Using PBEsol in VASP, we search for the strain along [0001] under uniaxial stress at which the density of SrMg2As2 (P-3m1) equals 3.79 g/cm³ within 0.01 g/cm³. Calculations can be run at 0, +1.5, +3 and +4.5 % and at no other settings.

Run 1 at 0 % gives 3.86 g/cm³. The value so far is too high. Since stretching a crystal usually lowers its density, the next run used +3 %, which gave 3.79 g/cm³. The result meets the target of 3.79 g/cm³ within tolerance, and the search is complete.